This section determines the strain along [0001] under uniaxial stress at which the density of Si7GeC8 (P3m1) reaches 3.553 g/cm³, within 0.004 g/cm³. The answer is obtained from PET-OMAD-S calculations in UPET. The available runs are restricted to the settings -1.5, -0.75, 0, +0.75 and +1.5 %.

A first calculation at 0 % gives 3.598 g/cm³. The last value was too high. Because stretching a crystal usually lowers its density, the search continued at +1.5 %, where the value is 3.554 g/cm³. The value is within the tolerance of the target, so the search stops here, after two runs in total.